### Search over share of S replaced by Se for a target mean nearest-neighbour distance of Li2S (antifluorite)

At which share of S replaced by Se does the mean nearest-neighbour distance of Li2S (antifluorite) come to 2.510 Å, within 0.006 Å? Runs with PET-OMAD-S in UPET were made to find out. No runs were possible between or beyond the listed settings, which were 0, 25, 50, 75 and 100 %.

The first run, at 50 %, gave 2.491 Å.

The value was too low. With only one run, the direction was unknown, so a second run followed at 25 %, giving 2.470 Å.

From the last two runs, a linear estimate pointed to about 73 %. At 75 %, the nearest setting available, the result was 2.511 Å.

That met the target of 2.510 Å within the tolerance, so the search stopped.